Task: find the shear strain between [001] and [010] at which the Fermi velocity of ZrW2Mo (P2/m) reaches 4.89 ×10⁵ m/s, within 0.01 ×10⁵ m/s. Calculations use SCAN in VASP. The crystal structures were relaxed with PBE beforehand. Calculations are restricted to the settings 0, +1.5, +3 and +4.5 %.

A first run at 0 % gives a value of 4.97 ×10⁵ m/s. Setting +1.5 % was chosen next. The first run, at the end of the available range, had given a value above the target, which leaves only settings on one side. The run with +1.5 % gives 4.96 ×10⁵ m/s. The change was in the right direction but too small, so +3 % is run next and gives 4.92 ×10⁵ m/s. A straight line through the last two runs reaches the target at about +4.1 %. The nearest available setting, +4.5 %, gives 4.89 ×10⁵ m/s. That meets the target of 4.89 ×10⁵ m/s within the set tolerance, so no further runs are needed.